Among 10 crystals of three elements, we seek one with a band gap of 0.63 eV within 0.08 eV. The band gap is calculated for one candidate at a time with LDA in GPAW. The crystal structures were relaxed beforehand with r2SCAN.

The following table gives the known mean atomic mass for all candidates.

\begin{tabular}{lrr}
\hline
candidate & structure & mean atomic mass (u) \\
\hline
CdGeP2 & I-42d & 61.7 \\
In6WO12 & R-3 & 56.0 \\
NbGaO4 & I-4m2 & 37.8 \\
Sc2Ge2O7 & C2/m & 31.6 \\
ZrTa6C7 & C2/m & 90.1 \\
CuBiO2 & Immm & 76.1 \\
In2CdTe4 & I-4 & 121.8 \\
NbInO4 & I-4m2 & 45.3 \\
TaNb3N4 & Pmm2 & 64.5 \\
TiPdGe & P4/nmm & 75.6 \\
\hline
\end{tabular}

Within crystals of three elements, a higher mean atomic mass has mostly been found together with a smaller band gap in previous results, and this observation informs which candidate is examined next.

We begin with TiPdGe, for which the band gap comes out as 0.00 eV. With the result too low, TaNb3N4 is selected for its lower mean atomic mass (64.5 u). Its calculated value is 0.00 eV. The value lies below the target. The next candidate, In6WO12, has a lower mean atomic mass of 56.0 u and gives 1.95 eV. Drawing a straight line through the last two points, the target corresponds to a mean atomic mass near 61.8 u. Of those left, CdGeP2 is closest at 61.7 u, and its result is 0.64 eV. Accordingly, this is the crystal in question, and the search ends here.